### Target density search across crystals that contain oxygen

Which of 12 crystals that contain oxygen reaches a density of 5.26 g/cm³, within 0.10 g/cm³? We compute candidates one by one using HSE06 in VASP.

For guidance we list the known mean atomic mass of each candidate:

\begin{tabular}{lrr}
\hline
candidate & structure & mean atomic mass (u) \\
\hline
AlGa3O6 & R3 & 33 \\
Nb2MoO8 & Cmm2 & 37 \\
MgSnO3 & Cmcm & 38 \\
SrTaNO2 & P4mm & 63 \\
NbAlO4 & P2\_12\_12 & 31 \\
Hf2SiGeO8 & P2/c & 49 \\
SiGe6O8 & F-43m & 39 \\
GaBiSeO6 & P312 & 50 \\
LaMgNO & P4/mmm & 48 \\
Li8TiSnO8 & Amm2 & 19 \\
In2CdO4 & spinel & 58 \\
CaSn2O5 & C2/c & 45 \\
\hline
\end{tabular}

Within crystals that contain oxygen, earlier results show that a higher mean atomic mass mostly means a higher density. The search relies on this rule for these crystals only. We begin the search at Nb2MoO8, which yields 4.47 g/cm³. That is too low, so we move to a crystal with a higher mean atomic mass: LaMgNO, at 48 u. It gives 5.27 g/cm³. The result meets the target of 5.26 g/cm³, so this crystal is the answer.